Searching among crystals that contain zinc for a chosen band gap

To find which of 13 crystals that contain zinc reaches a band gap of 1.97 eV within 0.10 eV, candidates are calculated in turn with vdW-DF2 in SIESTA. The calculations start from structures that had previously been relaxed with PBE. The table below gives the known mean atomic mass of every candidate.

```
candidate	mean atomic mass (u)
MgHfZn4 (F-43m)	77
Zn2SiSnN4 (I-4)	42
MnZn3 (P4/mmm)	63
ZnAs (Pbca)	70
ZnIn4CdO8 (F-43m)	55
ScZn3Ag4 (Im-3m)	84
Ba2ZnB6O12 (R-3)	28
SrZnPF (P4/nmm)	51
MgZnSiSnN4 (I-4)	37
ZnAl4CdO8 (F-43m)	30
ZnNi (P4/mmm)	62
MgZn2 (cubic Laves)	52
Zn3P2O8 (C2/c)	30
```

The search is guided by a trend seen in earlier results for crystals that contain zinc, where a higher mean atomic mass mostly comes with a smaller band gap.

1. Starting with ZnAs, we obtain 0.44 eV.
2. The result lies below the target, so the next choice is MgZn2, with a lower mean atomic mass of 52 u. This gives 0.00 eV.
3. The result for MgZn2 went in the opposite direction to what the rule of thumb suggests, so the mean atomic mass is not the whole story. We go on with the search. To raise the value toward the target, we move to a lower mean atomic mass with ZnAl4CdO8, whose mean atomic mass is 30 u. Its result is 3.34 eV.
4. Joining the last two results with a straight line points to a mean atomic mass of about 39 u. Among those still untried, MgZnSiSnN4 (37 u) is nearest, and its result is 1.96 eV.

Its result matches the target of 1.97 eV within the tolerance, so the search stops after four runs with this crystal.